The target is a formation energy of -2.74 eV/atom, within 0.08 eV/atom, and the candidates are 10 crystals of space group R32. Calculations with PBEsol in VASP 6.6.1 are run for one candidate after another.

Earlier calculations provide the mean nearest-neighbour distance for every candidate, as shown in the following table.

| candidate | mean nearest-neighbour distance (Å) |
|---|---|
| Hg2GePbO6 | 2.04 |
| ScGa3O6 | 1.95 |
| MgHfAl2O6 | 1.90 |
| VAlSe3 | 2.52 |
| GaInS3 | 2.47 |
| SrAl2PbO6 | 1.98 |
| VAlO3 | 1.91 |
| VAlS3 | 2.38 |
| TaNbAg2O6 | 2.06 |
| KLiTa2O6 | 2.07 |

In earlier results for crystals of space group R32, the formation energy mostly rises with the mean nearest-neighbour distance, so that a larger mean nearest-neighbour distance goes with a higher formation energy. The candidates are chosen accordingly.

1. The first candidate is ScGa3O6, with a calculated formation energy of -2.35 eV/atom.
2. The last result exceeds the target, so MgHfAl2O6 is calculated next, with a smaller mean nearest-neighbour distance of 1.90 Å. It gives -3.10 eV/atom.
3. The last two results, joined by a straight line, meet the target at a mean nearest-neighbour distance of about 1.92 Å. Of the remaining crystals, VAlO3 (1.91 Å) is closest. It gives -2.69 eV/atom.

That meets the target of -2.74 eV/atom within the tolerance, and the search stops after three runs.